Which of these 9 crystals of four elements reaches a cohesive energy of 4.090 eV/atom? A miss of up to 0.060 eV/atom is allowed. We compute the cohesive energy of one candidate after another, using PBEsol in VASP. The geometries come from an earlier relaxation with HSE06. The mean atomic mass is already known for every candidate. It is listed below.

```
candidate,mean atomic mass (u)
LiAgB2S4 (I-4),33.1
AgCSN (R3m),41.5
ZnAlAsSe (R3m),61.6
LiAgB2Se4 (I-4),56.5
MgZnC2N4 (P2/m),21.2
ZnAlSbSe (R3m),73.3
ZnInPTe (R3m),84.7
AlB2SbP2 (P3m1),38.7
AlB2SbAs2 (P3m1),53.4
```

Earlier work on crystals of four elements helps here. In those crystals, the cohesive energy mostly falls as the mean atomic mass rises. So we pick candidates accordingly. AgCSN comes first. Its cohesive energy is 4.736 eV/atom. This is above the target. Next comes LiAgB2Se4, whose mean atomic mass is higher: 56.5 u. It gives 4.080 eV/atom. This is the crystal we were looking for.